This search covers 9 crystals that contain aluminium. The aim is an effective electron mass of 0.161 mₑ, with a tolerance of 0.009 mₑ, and the effective electron mass is computed with PBE+D2 in Quantum ESPRESSO for one candidate at a time. The crystal structures were relaxed beforehand with PBE, a different method from the one used for these values. Previous calculations supply the band gap of each candidate. They are summarised in the following table.

```
candidate,structure,band gap (eV)
ScAlIn2N4,Cm,1.2
Al4Sb3As,Amm2,0.4
AlGaIn2O6,R3,1.9
AlGaCu2O4,P2/m,1.3
YAl2Ga3N6,Cm,2.0
AlGaIn2S6,R3,0.7
YAl2In3N6,Cm,0.9
Al3SbAsP,P3m1,0.6
Al4AsP3,Amm2,1.4
```

Among crystals that contain aluminium, a larger band gap has mostly gone together with a larger effective electron mass in earlier results. That trend helps decide which candidate to try next.

Our first calculation was for AlGaIn2S6. Its effective electron mass is 0.093 mₑ.

This falls short of the target. A candidate with a larger band gap is needed, and ScAlIn2N4, with a band gap of 1.2 eV, gives 0.200 mₑ.

From a linear estimate through the last two points, the target corresponds to a band gap near 1.0 eV. The closest candidate left is YAl2In3N6, at 0.9 eV, which yields 0.160 mₑ.

The result lies close enough to 0.161 mₑ, which makes this crystal the one we wanted. The search ended after three runs.